## Which of the crystals of space group R-3m has the wanted bulk modulus

Let's find which of 10 crystals of space group R-3m reaches a bulk modulus of 74 GPa, within 7 GPa. The bulk modulus of each candidate comes from PET-OMat-S in UPET, one at a time.

We can start from what earlier calculations tell us, namely the mean nearest-neighbour distance of each candidate:

| candidate | mean nearest-neighbour distance (Å) |
|---|---|
| Sn6SbAs3 | 2.96 |
| ScVC2 | 2.15 |
| Ti4NbN5 | 2.13 |
| La2BiSb | 3.29 |
| Hf2SiC | 2.41 |
| ZnAl4 | 2.82 |
| ScAl2InN4 | 2.14 |
| Li4BrCl3 | 2.61 |
| CrCuS2 | 2.21 |
| In2SbP | 2.86 |

For crystals of space group R-3m, the mean nearest-neighbour distance and the bulk modulus have mostly moved in opposite directions in earlier results: a larger mean nearest-neighbour distance, a lower bulk modulus. That tells us where to look next.

The first candidate is ScAl2InN4, which gives 203 GPa.

The result is above the target, so we pick a crystal with a larger mean nearest-neighbour distance, namely ZnAl4 at 2.82 Å, and get 74 GPa.

This result falls within the tolerance, which makes this crystal the one being looked for.